For Zn4SeS3 (P3m1), the band gap should be 2.68 eV, within 0.03 eV. Which thickness of a film with (11-20) faces gives this? PBE+D3 calculations in CP2K are used to find out. All structures had been relaxed with LDA first. That is a different method from the one used here. We can run the calculation at 3.8, 5.7, 7.6 and 9.5 Å only.

The calculation at 9.5 Å comes first. It gives 2.49 eV. Run one used an end setting and came out too low. That leaves settings on one side only. Next is 7.6 Å, which gives 2.68 eV. The value lies within the tolerance, so we stop.